## Searching crystals that contain tungsten for a given Young's modulus

Target: a Young's modulus of 339.30 GPa, with a tolerance of 10.00 GPa, from a pool of 10 crystals that contain tungsten. We calculate candidates one by one with PET-OMat-S in UPET 0.3.1.

Earlier calculations give the volume per atom of each candidate. The table below lists them.

```
candidate   structure  volume per atom (Å³)
Ta3NbW4          Pmmm                 17.11
TaW         CsCl type                 17.08
Cr2WMoN4           Cm                  9.23
Rb2WI6          Fm-3m                 43.74
WMo3O12            P1                 14.00
Ta3Co7W3          R3m                 13.22
TaW6              R-3                 16.41
TaNb2W3          C2/m                 17.13
CoIr3W2          R-3m                 14.74
TiNb5CrWC4         Pm                 13.36
```

In earlier results for crystals that contain tungsten, the Young's modulus was mostly lower where the volume per atom was larger. This tells us which candidate to try next.

The first calculation, for CoIr3W2, gives a Young's modulus of 412.46 GPa.

Since that is too high, we choose TaNb2W3, with a larger volume per atom of 17.13 Å³, and obtain 182.26 GPa.

A straight line through the last two results puts the target at a volume per atom of about 15.50 Å³. The nearest remaining candidate is TaW6, at 16.41 Å³, and it gives 317.44 GPa.

After three runs, the picture is this: the rule points to a volume per atom somewhere from 14.74 Å³ to 16.41 Å³, and we have no untried candidate inside that range. The nearest result came from TaW6, with 317.44 GPa.